### Which of the films that contain bismuth has the wanted surface energy

Which of 13 films that contain bismuth has a surface energy of 0.80 J/m², within 0.03 J/m²? I calculated the surface energy for one candidate at a time, using SevenNet-l3i5 in SevenNet 0.13.0.

Below is the mean nearest-neighbour distance of each candidate, taken from earlier calculations.

| candidate | crystal structure | film | mean nearest-neighbour distance (Å) |
|---|---|---|---|
| BaCd2BiSb(11-20) | P3m1 | 9.9 Å | 3.05 |
| NaBiO2(001) | C2/c | 4.8 Å | 2.16 |
| K2BiSbTe4(010) | C2/m | 8.9 Å | 3.05 |
| Mn2BiSb(11-20) | P-6m2 | 6.3 Å | 2.75 |
| GaInBi2(001) | P4_2/nmc | 4.9 Å | 2.97 |
| Li2NbBiO6(11-20) | R-3 | 10.5 Å | 1.97 |
| PbBi(110) | P4/mmm | 4.9 Å | 3.26 |
| InBiO3(100) | Pnma | 12.2 Å | 2.18 |
| GaCu2Bi(11-20) | P-6m2 | 4.1 Å | 2.41 |
| In5BiSb4(11-20) | R3m | 7.0 Å | 2.87 |
| DyPtBi(110) | half-Heusler | 4.7 Å | 2.80 |
| AlGaBi2(11-20) | P3m1 | 8.9 Å | 2.73 |
| AgSnBi(11-20) | R-3m | 4.5 Å | 2.86 |

The choice of candidates rests on earlier results for films that contain bismuth: those with a larger mean nearest-neighbour distance mostly have a lower surface energy.

The search begins with AlGaBi2(11-20), whose surface energy is 0.31 J/m².

Too low. I moved to a smaller mean nearest-neighbour distance with Li2NbBiO6(11-20) (1.97 Å), which gives 0.80 J/m².

This crystal is the one being sought, so the search ends after two runs.